Volume per atom of ZrHf2O6 (P-3m1) as a function of pressure

The aim is to find the pressure at which the volume per atom of ZrHf2O6 (P-3m1) reaches 10.544 Å³, within 0.020 Å³. This is determined with PBEsol calculations in VASP 6.6.1. Runs are available at 0, 2.5, 5 and 10 GPa and at no intermediate or further settings.

The first calculation is done at 0 GPa and gives 10.642 Å³. It is known that pressure lowers the volume per atom. With the current value too high, this points to 2.5 GPa as the next setting. The run gave 10.545 Å³. This is sufficiently close to the target of 10.544 Å³, so the search ends after two runs.